A crystal with an effective electron mass of 0.50 mₑ (tolerance 0.03 mₑ) is sought among 15 crystals of four elements. Each candidate is calculated in turn, using PBE+D3(BJ) in CP2K. Earlier calculations give the minimum direct gap of all candidates. They are collected in the following table.

```
candidate,structure,minimum direct gap (eV)
GaB5P2N4,Amm2,0.99
Si3Ge2SnN8,Pm,2.67
Al5Sb3AsP,R3m,0.36
SiGeSn2O8,Cmm2,1.00
BiSbTe2S,R3m,0.34
MgZn2CdS4,Cm,1.92
Li2GePbSe4,I-4,1.06
SrCaPI,Pmm2,1.13
SrSn2PbO6,Pmm2,1.67
Li2GePbS4,I-4,1.61
Al4Sb2AsP,Cm,0.45
In3TeSeS,Cm,0.37
MgZn2CdSe4,Cm,1.19
AlGaIn2O6,Cm,1.68
CsPbIF2,Pmmm,3.16
```

The selection was guided by earlier results for crystals of four elements, according to which those with a larger minimum direct gap mostly have a larger effective electron mass.

AlGaIn2O6 is calculated first: 0.22 mₑ.

Below target, hence a candidate with a larger minimum direct gap: CsPbIF2 (minimum direct gap 3.16 eV) gives 0.48 mₑ.

This crystal is the one sought, and the search ends here.